# Minimum direct gap of crystals that contain silver and selection of a candidate

The aim is to identify which of 11 crystals that contain silver has a minimum direct gap of 0.309 eV, within 0.060 eV. The minimum direct gap is calculated for one candidate at a time with PBEsol in the unnamed code.

The following values of formation energy were taken from earlier calculations on the candidates.

| candidate | structure | formation energy (eV/atom) |
|---|---|---|
| LiAl2AgS4 | I-4 | -1.0346 |
| CrAg6GeS8 | Pm | -0.2332 |
| MgAg2GeSe2S2 | Fmm2 | -0.4671 |
| Ag3AsO4 | R3c | -0.6059 |
| Al2CuAgTe4 | I-4 | -0.2884 |
| LiTa2AgS6 | R3 | -0.7966 |
| ScAgSe2 | I-42d | -0.9250 |
| Ag2CO3 | P2_1/m | -0.7666 |
| CuAgCl2 | P3m1 | -0.3997 |
| AgP2 | P2_1/c | -0.0439 |
| TiZnCuAgS4 | I-4 | -0.7220 |

In earlier results for crystals that contain silver, the formation energy and the minimum direct gap mostly move in opposite directions: a higher formation energy goes with a smaller minimum direct gap. This trend is used in selecting the next candidate.

1. The search begins with Ag3AsO4, giving 0.379 eV.
2. As the last result is too high, MgAg2GeSe2S2, with a higher formation energy (-0.4671 eV/atom), was calculated next and gave 0.325 eV.

With this result inside the tolerance, the search among the crystals was concluded after two runs.